The aim is to identify, among 12 crystals of four elements, a crystal with an elastic constant C44 within 5 GPa of 50 GPa. The elastic constant C44 is obtained with MACE-MPA-0 in MACE for a single candidate at a time.

The volume per atom of each candidate, known from earlier calculations, is listed in the table below.

| candidate | volume per atom (Å³) |
|---|---|
| Zr3Sn2Pb5O15 (R3m) | 15.0 |
| Ti8Al2C3N3 (P-3m1) | 11.7 |
| ScGaInSb3 (I4mm) | 27.5 |
| BaSr3Sb2O (I4mm) | 32.1 |
| Sc2AlGaSe6 (R3) | 23.6 |
| NaPtRhBi (F-43m) | 18.4 |
| CoPb2TeSe2 (P3m1) | 25.2 |
| Al3CoNiIr (P3m1) | 12.6 |
| MgZn2Cd2S5 (R3m) | 23.2 |
| HfTi2V2N5 (R3m) | 9.7 |
| Zn2Cd2SO3 (P4/mmm) | 13.9 |
| YNbGe2O8 (I-4) | 11.0 |

For crystals of four elements, previous results indicate that the elastic constant C44 is mostly lower where the volume per atom is larger. The choice of the next candidate is based on this trend.

1. Starting with BaSr3Sb2O, one obtains an elastic constant C44 of 20 GPa.
2. As the result falls short of the target, the next candidate should have a smaller volume per atom. ScGaInSb3, with 27.5 Å³, gives 15 GPa.
3. For ScGaInSb3, the value departs from the target rather than approaching it, which shows that the volume per atom is not all that matters. The search goes on. As the result falls short of the target, the next candidate should have a smaller volume per atom. MgZn2Cd2S5, with 23.2 Å³, gives 16 GPa.
4. A smaller volume per atom is called for, as the last value was too low. For NaPtRhBi, with a volume per atom of 18.4 Å³, the calculation gives 51 GPa.

This value agrees with the target of 50 GPa within the tolerance, so this crystal is the one sought.